The task is to find, among 14 crystals of space group P31m, one with a Debye temperature of 811.55 K within 20.00 K. Candidates are calculated one after another using SevenNet-l3i5 in SevenNet. Earlier calculations give the volume per atom of each candidate, as listed in the table below.

| candidate | volume per atom (Å³) |
|---|---|
| In6AsN5 | 17.84 |
| MgZn5O6 | 12.39 |
| Si6SnC5 | 12.95 |
| Si6GeSn5 | 27.26 |
| B6Sb3As2P | 15.30 |
| Mg2ZnCd3Te6 | 34.70 |
| MgZn2Cd3Te6 | 33.86 |
| Sc6AsN5 | 16.01 |
| Tl3As5O9 | 22.59 |
| Si6Ge5Sn | 22.84 |
| Al5GaN6 | 10.80 |
| Zr2TaSi9C12 | 11.81 |
| AlGa3In2N6 | 12.85 |
| Al2Ga3InN6 | 11.94 |

Among crystals of space group P31m, a larger volume per atom has mostly gone with a lower Debye temperature in earlier results. This helps us decide which candidate to try.

First, B6Sb3As2P is calculated, giving a Debye temperature of 469.56 K. Too low. A smaller volume per atom should help, so Al5GaN6 is next, with a volume per atom of 10.80 Å³. It gives 820.84 K. As this falls within the tolerance, the search ends with this crystal, after two runs in total.